Out of 12 crystals that contain calcium, we wanted the one whose volume per atom is 27.48 Å³, give or take 0.70 Å³. Each candidate was calculated in turn with RPBE, using VASP. For each candidate, the mean atomic mass is already known, as listed below.

```
candidate,mean atomic mass (u)
CaO (R-3m),28
CaSe (rock salt),60
CaB4 (I4/mmm),17
CaBeBC (P3m1),18
CaF2 (P4/mmm),26
CaS (rock salt),36
CaCl2 (rutile),37
CsCaF3 (cubic perovskite),46
Ca3AsP (Pm-3m),45
CaF2 (fluorite),26
CaO (rock salt),28
CaPd2Ge2 (I4/mmm),80
```

The choice is guided by earlier results for crystals that contain calcium: in those, a higher mean atomic mass mostly came with a larger volume per atom.

The search begins with CaBeBC. Its volume per atom is 12.55 Å³. The value is too low. Going to a higher mean atomic mass leads to CaSe at 60 u, which gives 27.62 Å³. This crystal is the answer, since its result is within the tolerance of the target.